Search for the biaxial strain in the (0001) plane that brings the mean nearest-neighbour distance of Hg4Te3Se (R3m) to 2.741 Å, within 0.002 Å, using PBEsol calculations in SIESTA 5.4.2. Possible settings for the runs: -4.5, -3, -1.5 and 0 % only.

At 0 % the result is 2.765 Å.
-3 % next, because the value is too high and stretching a crystal usually moves its atoms apart. Result: 2.740 Å.
This is close enough to 2.741 Å, so the search ends here, after two runs.
By interpolation between the runs, the setting for exactly 2.741 Å is about -2.88 %.